The target is a mean nearest-neighbour distance of 2.65 Å, within 0.04 Å. The candidates are 13 crystals that contain yttrium. Each run uses r2SCAN+SOC in the unnamed code on one candidate.

Each candidate appears below with its known mean atomic mass.

| candidate | structure | mean atomic mass (u) |
|---|---|---|
| YRu2P2 | I4/mmm | 70.6 |
| YPtSb | half-Heusler | 135.2 |
| YRh2 | cubic Laves | 98.2 |
| KYF4 | R-3m | 34.0 |
| YGa2 | P6/mmm | 76.1 |
| Y2Ga8Co | P4/mmm | 72.2 |
| YSc2N3 | P2_1/m | 36.8 |
| YCu2Si2 | I4/mmm | 54.4 |
| YGa2N3 | P2_1/m | 45.1 |
| YAl2N3 | P2_1/m | 30.8 |
| YCuTe2 | I-42d | 101.9 |
| Y3Sb2S | P-3m1 | 90.4 |
| Y3Zn2Pd | P4/mmm | 84.0 |

Among crystals that contain yttrium, a higher mean atomic mass mostly goes with a larger mean nearest-neighbour distance. The search uses this to pick candidates.

A first calculation for Y3Zn2Pd yields a mean nearest-neighbour distance of 3.05 Å.

This result is too high. A crystal with a lower mean atomic mass is therefore next. This is YGa2N3, with a mean atomic mass of 45.1 u. It gives 1.98 Å.

A straight line through the last two results puts the target at a mean atomic mass of about 69.5 u. Among the remaining candidates, YRu2P2 comes nearest, at 70.6 u. It gives 2.49 Å.

A linear estimate from the last two results gives a mean atomic mass of about 78.6 u. The closest remaining candidate is YGa2, with 76.1 u. Its result is 2.66 Å.

This is within the tolerance. This crystal is the one sought.